**How to screen crystals of three elements for a target transverse speed of sound**

Here we look for a crystal with a transverse speed of sound of 3.5 km/s, within 0.1 km/s, among 13 crystals of three elements. One candidate at a time is calculated with LDA using VASP. As a starting point, the known mean atomic mass of every candidate is listed in the table below.

| candidate | structure | mean atomic mass (u) |
|---|---|---|
| Ti2MnCr | Heusler | 51 |
| RbAgF3 | cubic perovskite | 50 |
| RbAg3Cl4 | Pm-3m | 69 |
| Sc5GaN6 | P-62m | 32 |
| LiBiF4 | R-3m | 49 |
| Ta2WN3 | R32 | 98 |
| Mn3RhN | Pm-3m | 56 |
| Al3As2P | I-4m2 | 44 |
| Pb2SeS | R-3m | 131 |
| InPt2As | Pmn2_1 | 145 |
| Cd4Te3S | Pmm2 | 108 |
| BaVO3 | cubic perovskite | 47 |
| LaLuO3 | P3m1 | 72 |

Since earlier results for crystals of three elements show that a higher mean atomic mass mostly comes with a lower transverse speed of sound, the mean atomic mass gives us a hint about where to look. We begin with RbAg3Cl4. Its calculated transverse speed of sound is 1.5 km/s. That falls short, so the next candidate is Sc5GaN6, with a lower mean atomic mass of 32 u. Its result is 4.1 km/s. From the last two results, a linear estimate points to a mean atomic mass of roughly 41 u. We try Al3As2P, whose mean atomic mass of 44 u is nearest, and obtain 3.6 km/s. This is the crystal we were looking for, so the search is finished.